**Finding the pressure that gives CuSbF4 (Cmmm) the wanted mean nearest-neighbour distance**

Goal: find the pressure at which CuSbF4 (Cmmm) has a mean nearest-neighbour distance of 1.98 Å, give or take 0.01 Å. Method: LDA in CP2K 2026.2. Calculations were possible at 0, 3, 6 and 12 GPa, and at no other settings.

The first calculation, at 0 GPa, gives 2.09 Å. Pressure usually brings the atoms closer together. Given that the value is too high, 3 GPa is the sensible next setting, and it gives 2.06 Å. A straight line through the last two runs reaches the target at about 11.0 GPa. The nearest available setting is 12 GPa, which gives 1.99 Å. Good enough. The search ends here, after three runs in total.